We look for the biaxial strain in the (001) plane that brings the volume per atom of NiSi2 (fluorite) to 12.831 Å³, to within 0.020 Å³, with AM05 calculations run in Quantum ESPRESSO 7.5. Only -1.5, 0, +1.5 and +3 % are available as settings for the runs.

At 0 %, the first result is 12.973 Å³. So far the result is too high, and stretching a crystal usually gives it more volume. The search therefore moves to -1.5 % and obtains 12.844 Å³. The result is close enough to 12.831 Å³, and the search ends here.